**Dependence of the mean nearest-neighbour distance of CrFeAs2 (P-3m1) on biaxial strain in the (0001) plane**

The aim was to find the biaxial strain in the (0001) plane at which the mean nearest-neighbour distance of CrFeAs2 (P-3m1) reached 2.464 Å, within 0.001 Å. This was determined by calculations with PBE in GPAW 26.7.0. The calculations were restricted to 0, +0.5, +1 and +1.5 %, and no other settings were available.

The search began at 0 %, where the result was 2.448 Å.
The current value was too low, and because stretching a crystal usually moves its atoms apart, the search turned to the side this implied. At +1 % the result was 2.460 Å.
From a linear estimate based on the last two runs, the target was expected at about +1.33 %. The next run, at +1.5 %, gave 2.466 Å.
No available setting met the tolerance. The target, 2.464 Å, fell between the results at +1 % and +1.5 %, and of these +1.5 % came nearest, giving 2.466 Å. Linear interpolation between them suggested a setting of about +1.33 %.

Every run mentioned above appears in the following table, arranged in the order of execution.

| strain (%) | mean nearest-neighbour distance (Å) |
|---|---|
| 0 | 2.448 |
| 1 | 2.460 |
| 1.5 | 2.466 |